Finding a crystal with a chosen mean nearest-neighbour distance among crystals of three elements

Out of 13 crystals of three elements, the goal is one with a mean nearest-neighbour distance of 1.7577 Å, within 0.0400 Å. Candidates are calculated one after another with r2SCAN in the unnamed plane-wave code. The mean atomic mass of each candidate, known in advance, is listed here.

```
candidate,structure,mean atomic mass (u)
In3Sb2As,Imm2,110.5
HgReO3,cubic perovskite,87.0
GaIn3N4,R3m,58.8
NbVO5,Cm,32.0
TiVC,R3m,36.9
Mo2SiC,Pmm2,58.0
CsNaTe,P4/nmm,94.5
GaIn2As3,I-4m2,87.4
Hf2Ta3N5,Amm2,97.0
Si3GeO8,P2/m,23.7
Zr4NbN5,R-3m,52.8
BiPSe4,Cmcm,92.6
Ti3SiN2,Amm2,33.3
```

Earlier results for crystals of three elements show that those with a higher mean atomic mass mostly have a larger mean nearest-neighbour distance. That is a useful guide when choosing the next candidate.

The first candidate is Hf2Ta3N5, and its mean nearest-neighbour distance comes out at 2.2312 Å. That is too high, so the next candidate should have a lower mean atomic mass: GaIn3N4, with 58.8 u. It gives 2.0755 Å. To bring the value down, the next candidate needs a lower mean atomic mass. That is Ti3SiN2, with 33.3 u, which gives 2.0957 Å. Contrary to the rule of thumb, Ti3SiN2 ends up further from the target, so other things besides the mean atomic mass matter. We are above the target, so I chose Si3GeO8, which has a lower mean atomic mass (23.7 u). The calculation gives 1.7850 Å. With 1.7850 Å, Si3GeO8 is close enough to 1.7577 Å. The search needed four runs.